Aim: find the biaxial strain in the plane normal to [001] at which TaN (P6/mmm) has a shortest interatomic distance of 2.087 Å, within 0.001 Å, using PBEsol in the unnamed code. Calculations can be done at -0.46, 0, +0.84 and +2.33 % and at no other settings.

The first run, at +2.33 %, gives 2.103 Å. The current result is too high. This points to +0.84 %, because stretching a crystal usually moves its atoms apart, and the run at +0.84 % gives 2.094 Å.

A straight line through the two latest runs hits the target at about -0.32 %. At -0.46 %, the nearest available setting, the result is 2.087 Å. With this result inside the tolerance, the search is complete.

All runs described above, in the order they were made:

```
strain (%)  shortest distance (Å)
2.33                        2.103
0.84                        2.094
-0.46                       2.087
```